### Finding a target minimum direct gap among crystals that contain zinc

Which of 16 crystals that contain zinc has a minimum direct gap of 1.28 eV, within 0.10 eV? We calculate the minimum direct gap with HSE06 in the unnamed plane-wave code, one candidate at a time. The table below lists the mean nearest-neighbour distance of every candidate, taken from earlier calculations.

| candidate | mean nearest-neighbour distance (Å) |
|---|---|
| ZnGeO3 (Pnma) | 1.91 |
| ZnCu2SiS4 (Pmn2_1) | 2.21 |
| Zn2GaAgSe4 (I-42m) | 2.46 |
| ZnAl4As4Se (R3m) | 2.44 |
| Zn3Cd2SeS4 (I-4m2) | 2.43 |
| MgZn3Se4 (Cm) | 2.48 |
| Zn4CdTeSe4 (R3m) | 2.51 |
| ZnCd4Te4Se (R3m) | 2.73 |
| Sr2ZnCu2S2O2 (I4/mmm) | 2.32 |
| SrZn2O3 (Cmmm) | 2.04 |
| ZnGaAsS (R3m) | 2.38 |
| ZnAlPS (R3m) | 2.33 |
| MgZn2N2 (P-3m1) | 2.08 |
| ZnAlNO (Pca2_1) | 1.87 |
| ZnSiO3 (R-3) | 1.81 |
| MgZn2Hg2Te5 (I-4m2) | 2.74 |

Earlier results for crystals that contain zinc guide the search. In these crystals, the minimum direct gap is mostly smaller when the mean nearest-neighbour distance is larger. Starting with ZnCu2SiS4, we find a minimum direct gap of 2.65 eV. The result lies above the target. We therefore turn to MgZn3Se4, whose mean nearest-neighbour distance of 2.48 Å is larger, and obtain 2.56 eV. Too high, so we pick a crystal with a larger mean nearest-neighbour distance, namely MgZn2Hg2Te5 at 2.74 Å. It yields 1.12 eV. The last two points, on a straight line, place the target near a mean nearest-neighbour distance of 2.71 Å. We choose ZnCd4Te4Se, whose mean nearest-neighbour distance of 2.73 Å comes closest, and obtain 1.26 eV. With this result, the search has found the crystal it needs.